# Progress on screening crystals of space group P3m1 that contain phosphorus by maximum zone-centre phonon frequency without LO shift

Among 11 crystals of space group P3m1 that contain phosphorus, we are looking for a maximum zone-centre phonon frequency without LO shift of 311.91 cm⁻¹, within 10.00 cm⁻¹, calculating one candidate after another with PBE in VASP 6.6.1.

From previous calculations we know the bulk modulus for every candidate. Here they are:

```
candidate    bulk modulus (GPa)
Ga2InAs2P                  58.8
AlIn5P6                    62.9
Mg2PI                      44.1
Al2Ga4As3P3                70.5
B4AsPN2                   195.6
Al2InAsP2                  68.6
In2SbP                     44.7
Li3LaSbP                   47.4
Ga2InP3                    69.0
Al3AsPN                    89.2
AlGa2P2N                   95.5
```

Earlier results for crystals of space group P3m1 that contain phosphorus show that those with a higher bulk modulus mostly have a higher maximum zone-centre phonon frequency without LO shift. We use this to guide the choice. Our first calculation, for Li3LaSbP, gives 417.20 cm⁻¹. The value is too high, so we went for Mg2PI, which has a lower bulk modulus of 44.1 GPa. It gives 307.48 cm⁻¹. With that, we have found the crystal we wanted, and no further candidates need checking.